Aim of this experiment: find, among 13 crystals of space group I-4m2, one with a band gap of 5.17 eV (tolerance 0.20 eV). Method: HSEsol in VASP, one candidate after the other. Structural relaxation was done beforehand, with LDA. For every candidate, the mean atomic mass is known beforehand. It is given in the following table.

| candidate | mean atomic mass (u) |
|---|---|
| LaNbSi2O8 | 34.66 |
| YTaSi2O8 | 37.83 |
| Ga3Sb2As | 87.94 |
| Cd4HgSeS4 | 85.74 |
| Mg2CdHg2S5 | 72.25 |
| LaNbGe2O8 | 42.09 |
| LuTaSi2O8 | 45.01 |
| LaNbSiGeO8 | 38.38 |
| TaAlSi2O8 | 32.67 |
| ScTaSi2O8 | 34.17 |
| HfTiO4 | 48.39 |
| GeSb2Te4 | 118.08 |
| HfWO4 | 71.05 |

The choice is guided by earlier results for crystals of space group I-4m2. In those, crystals with a higher mean atomic mass mostly show a smaller band gap.

1. We begin with Ga3Sb2As. Result: 0.86 eV.
2. The value falls short of the target. A candidate with a lower mean atomic mass is TaAlSi2O8 (32.67 u), and its result is 5.62 eV.
3. From a linear estimate through the two most recent results, the target should lie at a mean atomic mass of about 37.90 u. The next candidate is YTaSi2O8, with 37.83 u, and it gives 5.16 eV.

That meets the target of 5.17 eV, so the search stops with this crystal.